A crystal with a chosen effective hole mass from among crystals that contain tin

This search covers 12 crystals that contain tin and targets an effective hole mass of 0.77 mₑ within 0.05 mₑ. The effective hole mass is calculated for each candidate in turn, with r2SCAN in VASP 6.6.1.

Earlier calculations give the band gap of each candidate, listed below.

```
candidate,structure,band gap (eV)
ZrSiSn2O6,Amm2,2.4
MgCdSnO3,Pmm2,0.8
SnP2H5CI3,Amm2,1.3
Si9Sn,I-4,0.8
Ba4SnPb3S8,P1,1.7
Sn3As4,P-43m,0.8
ZnSnPbSe3,P3m1,0.8
Si5Sn3,P-43m,0.7
Cs3Sn2PbI9,P-3m1,0.8
HfSiSn2O8,C2/m,3.2
Si2SnPbO8,Cmmm,1.6
Y4Hf2TiSnO14,C2/m,3.6
```

Since earlier results for crystals that contain tin mostly pair a larger band gap with a larger effective hole mass, we choose candidates accordingly. Our first calculation, for ZnSnPbSe3, yields 0.53 mₑ. Since the value falls short, we try SnP2H5CI3, whose band gap is larger at 1.3 eV. It gives 0.77 mₑ. This crystal fits the search, and no further candidates need to be checked.